## Which biaxial strain in the (100) plane gives Ba2LaNbO6 (C2/m) the right mean nearest-neighbour distance

At which biaxial strain in the (100) plane does Ba2LaNbO6 (C2/m) reach a mean nearest-neighbour distance of 2.169 Å, within 0.001 Å? We answer that by running PET-MAD-S 1.6 calculations in UPET 0.3.1. We can only run it at -1, 0, +1 and +2 %, so those are the settings to pick from.

We start at 0 % and get 2.180 Å.

So far the result is too high. The physics helps here: stretching a crystal usually moves its atoms apart. Following that, we pick -1 %, which comes out at 2.169 Å.

So we're within the tolerance, and that ends the search.